Which of 14 crystals that contain tantalum has a Young's modulus of 261.2 GPa, within 10.0 GPa? We calculate the Young's modulus with PET-OMat-S in UPET 0.3.1, one candidate at a time.

Earlier calculations supply the formation energies listed here for all candidates.

| candidate | formation energy (eV/atom) |
|---|---|
| TaNbAl12W2 (Pmmm) | -0.26 |
| Ti2Ta2Si3Ge (Pm) | -0.35 |
| TaCo3Ni3Mo (Pm) | -0.18 |
| Ta2CrN3 (P-6) | -0.77 |
| HfTaNbC3 (Imm2) | -0.75 |
| Ti2TaNiSi4 (Pm) | -0.49 |
| Ti2TaNbRu4 (P4/mmm) | -0.49 |
| TaPt (P4/nmm) | -0.62 |
| TaB2 (R-3m) | -0.60 |
| Ta2NbN3 (P-6) | -1.14 |
| TaNb2W5 (I4/mmm) | -0.05 |
| TaV2W3 (Cmmm) | -0.05 |
| TaNb2P3 (Cm) | -0.96 |
| TaIr (P4/mmm) | -0.59 |

For crystals that contain tantalum, earlier results link a higher formation energy to a lower Young's modulus in most cases. The search uses this to pick candidates. The first calculation treats TaNbAl12W2 and yields 192.5 GPa. The value is too low. Next comes Ti2TaNiSi4, with a lower formation energy of -0.49 eV/atom, and it gives 178.4 GPa. Against the rule of thumb, Ti2TaNiSi4 lands further from the target. The formation energy is clearly not the only factor. Since the value is too low, we choose HfTaNbC3, whose formation energy is lower at -0.75 eV/atom. Its result is 444.5 GPa. By a straight line through the last two results, the target lies near a formation energy of -0.57 eV/atom. Closest among those left is TaIr with -0.59 eV/atom, and it gives 265.4 GPa. This crystal is the one the search looks for, and the search ends after four runs.